The aim is to find, among 12 crystals that contain silicon, a crystal with a minimum direct gap of 0.82 eV, allowing 0.20 eV. Calculations with G0W0@PBEsol in VASP are done for one candidate after another. Structural relaxation had been carried out beforehand with r2SCAN, and these structures were used without change. We start from the mean atomic mass of the candidates, which is known and listed here.

| candidate | structure | mean atomic mass (u) |
|---|---|---|
| SiGe | P3m1 | 50.36 |
| Mg2Si | antifluorite | 25.56 |
| SiGe | zinc blende | 50.36 |
| ZrSiO4 | Cmmm | 30.55 |
| ZnCu2SiSeS3 | Cm | 49.46 |
| HfSi2O6 | C2 | 36.74 |
| SiGe3 | P-6m2 | 61.49 |
| CaCu2SiSeS3 | Cm | 46.30 |
| Si3GeO8 | C2/m | 23.74 |
| SiSe2 | C222_1 | 62.01 |
| SnSiO4 | Cmmm | 35.13 |
| BeCu2SiSeS3 | Cm | 42.42 |

Within crystals that contain silicon, earlier results link a higher mean atomic mass to a smaller minimum direct gap in most cases, which offers a guide for the search.

The search starts with ZnCu2SiSeS3, whose minimum direct gap is found to be 1.82 eV. As the value is too high, the next candidate should have a higher mean atomic mass. For SiGe (P3m1), with 50.36 u, the calculation gives 0.88 eV. This crystal is therefore the one being looked for, and the search stops.